The aim was to identify which of 16 crystals of three elements had a formation energy of -0.6750 eV/atom within 0.0700 eV/atom. Candidates were calculated one after the other with r2SCAN in VASP. Values of the mean nearest-neighbour distance from earlier calculations were available for all candidates and are given below.

| candidate | structure | mean nearest-neighbour distance (Å) |
|---|---|---|
| Ag3AsSe4 | Pmn2_1 | 2.4520 |
| Tl2SnCl6 | Fm-3m | 2.6862 |
| Zr3HfSe8 | Amm2 | 2.6676 |
| Cd3SiO | Imma | 2.4320 |
| GeSnTe2 | Cm | 2.8803 |
| Mg2AuSn | F-43m | 2.9904 |
| TaSN | P2_1/c | 2.2242 |
| CuRh2Se4 | spinel | 2.4198 |
| W3Si4Ge2 | Fmm2 | 2.6004 |
| ZrTi6N7 | C2/m | 2.1029 |
| Ga4BiAs3 | Pmm2 | 2.4927 |
| ZrNbIr2 | Amm2 | 2.6883 |
| ZrTiO4 | C2/m | 1.9540 |
| CrCuS2 | R3m | 2.2813 |
| Al3As2P | I-4m2 | 2.4193 |
| TlAuPd2 | Pm-3m | 2.8173 |

Candidates were chosen according to earlier findings for crystals of three elements, in which a larger mean nearest-neighbour distance mostly accompanied a higher formation energy.

First, -1.9521 eV/atom was obtained for ZrTi6N7.

The value lay below the target, and the search moved to a larger mean nearest-neighbour distance. The candidate Ga4BiAs3, with a mean nearest-neighbour distance of 2.4927 Å, gave -0.3083 eV/atom.

A straight line through the last two results placed the target at a mean nearest-neighbour distance of about 2.4057 Å. Of the remaining candidates, Al3As2P came closest, with 2.4193 Å, and gave -0.6642 eV/atom.

The result met the target of -0.6750 eV/atom within the tolerance, and this crystal was taken as the one sought.